For Al2O3 (R-3c), the thickness of a film with (0001) faces is sought at which the mean nearest-neighbour distance comes to 1.783 Å (within 0.002 Å). Calculations with MACE-MPA-0+D3(BJ) in MACE were used for this. Calculations can be carried out at 6.5, 8.7, 10.8 and 13 Å only.

The first run, at 8.7 Å, gives 1.794 Å. As the result is too high and the direction is not yet clear from one point, 13 Å was tried as well. This gives 1.815 Å. The change was in the wrong direction, so the next run was made on the other side, at 6.5 Å. This gives 1.783 Å. With this, the tolerance is satisfied and the search was stopped.